Using PBEsol in GPAW, I searched for the share of Ga replaced by Al that gives Ga2TeS2 (I4_1md) a density of 4.0 g/cm³, within 0.1 g/cm³. I could only run the calculations at 0, 25, 50, 75 and 100 %.

My first run is at 75 % and yields 3.5 g/cm³. As the value is too low and one run leaves the direction open, my second run is at 50 %, with 3.8 g/cm³. Drawing a straight line through the last two results, I expect the target at about 33 %. At 25 %, the nearest setting, I get 4.1 g/cm³. It meets the target of 4.0 g/cm³ within the tolerance, so I made no further runs.